## Finding a crystal with a target minimum direct gap among crystals of space group P6_3mc that contain selenium

Out of 10 crystals of space group P6_3mc that contain selenium, which one has a minimum direct gap of 1.01 eV, to within 0.04 eV? I calculated the candidates one by one with r2SCAN+D3(BJ) in VASP 6.6.1. The table below lists the volume per atom of each candidate, as known from earlier calculations.

```
candidate  volume per atom (Å³)
MoSeS                     19.08
ZrTeSe                    28.50
In2SeS                    28.05
SnSeS                     24.53
WTeSe                     22.83
AlSe                      24.87
SnSe2                     26.20
Al2TeSe                   28.01
MoTeSe                    22.76
In2TeSe                   32.83
```

Among crystals of space group P6_3mc that contain selenium, the earlier results show a trend: a larger volume per atom mostly comes with a smaller minimum direct gap. This tells us where to look. The first candidate, AlSe, gives 2.71 eV. Too high, so the next choice is In2TeSe, whose volume per atom is larger at 32.83 Å³. The result is 0.58 eV. That falls short, so the next candidate is ZrTeSe, with a smaller volume per atom of 28.50 Å³. Its result is 0.86 eV. The linear estimate from the last two results is a volume per atom of roughly 26.18 Å³. SnSe2, with 26.20 Å³, is the closest of those left, and its result is 1.03 eV. That is within tolerance, so this crystal is the answer to the search.